Among 12 crystals that contain sodium, which has a shear modulus of 73 GPa? We accept a deviation of 3 GPa. The shear modulus comes from SevenNet-0 calculations in SevenNet, one candidate at a time. Earlier calculations give the formation energy of each candidate:

```
candidate     structure  formation energy (eV/atom)
NaLiZn3Te4        P-43m                       −0.58
KNaGa2O4            P-1                       −1.75
Na2ZnSnO4          C2/m                       −1.66
BaNaTi2O6        P4/mmm                       −2.69
CsNaPb2F6            R3                       −2.47
NaScF4             R-3m                       −3.51
NaLaHf2O6        P4/mmm                       −3.29
NaLaZr2O6          Pmm2                       −3.13
Na2Ag2TeSe         P4mm                       −0.59
NaAgSn         P6_3/mmc                       −0.17
NaLi3H8Cl4O4       C2/m                       −1.41
NaSc2CuO4          C2/m                       −2.56
```

For crystals that contain sodium, earlier results show that a higher formation energy mostly goes with a lower shear modulus. This guides the choice. We start with KNaGa2O4, which gives 49 GPa. Since the value is too low, the next candidate has a lower formation energy. That is BaNaTi2O6, with −2.69 eV/atom. Its result is 74 GPa. BaNaTi2O6 gives 74 GPa and so meets the target. That took two runs.